Here the search runs over crystals, not settings: 13 crystals that contain erbium, each calculated in turn with PET-OMat-S in UPET 0.3.1, until one has a longitudinal speed of sound of 5.634 km/s within 0.100 km/s.

Each candidate's mean atomic mass is already available:

| candidate | mean atomic mass (u) |
|---|---|
| ErYZnCd (F-43m) | 108.5 |
| ErScC4 (Pmmm) | 43.4 |
| ErY3Ni4Sb4 (P-43m) | 96.3 |
| ErZrC4 (Pmmm) | 51.1 |
| ErYCdHg (F-43m) | 142.3 |
| GdErV2O8 (I-4m2) | 46.2 |
| ErZn (CsCl type) | 116.3 |
| ErTiC4 (Pmmm) | 43.9 |
| ErNbC2 (R-3m) | 71.0 |
| ErScGaAu (F-43m) | 119.7 |
| ErYCdAg (F-43m) | 119.1 |
| ErHfC4 (Pmmm) | 65.6 |
| ErSc (WC type) | 106.1 |

Earlier results for crystals that contain erbium show that those with a higher mean atomic mass mostly have a lower longitudinal speed of sound. We use this to guide the choice.

1. Candidate one is ErSc, and its longitudinal speed of sound is 3.529 km/s.
2. Too low. We pick a crystal with a lower mean atomic mass, ErZrC4 (51.1 u), and get 5.247 km/s.
3. This lies below the target. A crystal with a lower mean atomic mass comes next, namely ErScC4 (43.4 u), and the result is 6.365 km/s.
4. From the last two results, a linear estimate gives a mean atomic mass of about 48.4 u. We take GdErV2O8, the nearest remaining crystal at 46.2 u, and get 5.837 km/s.

The search ends here without a match. From the results so far and the search rule, the crystal we want should have a mean atomic mass between 46.2 u and 51.1 u, but none of the untried candidates falls in that range. The closest result was that of GdErV2O8, at 5.837 km/s.